# On the thickness of a film with (010) faces required for a prescribed density of states near the Fermi level of WP2 (Cmc2_1)

Using the unnamed code at the PBEsol level, we search for the thickness of a film with (010) faces at which the density of states near the Fermi level of WP2 (Cmc2_1) equals 0.317 states/eV per atom within 0.010 states/eV per atom. In the present work, only the settings 5.6, 11.1, 16.7 and 22.3 Å were accessible to calculation.

At 5.6 Å, the first result is 0.799 states/eV per atom.

A result that is too high at the outermost setting leaves only one direction open. The subsequent run therefore used 11.1 Å, for which the value was 0.380 states/eV per atom.

Moving further in the same direction, a run at 22.3 Å is performed, giving 0.288 states/eV per atom.

With the target enclosed by the results at 11.1 Å and 22.3 Å, we proceed to 16.7 Å, which lies between them, and obtain 0.323 states/eV per atom.

The value thus meets the target of 0.317 states/eV per atom within the stated tolerance, and the search ends here after four runs.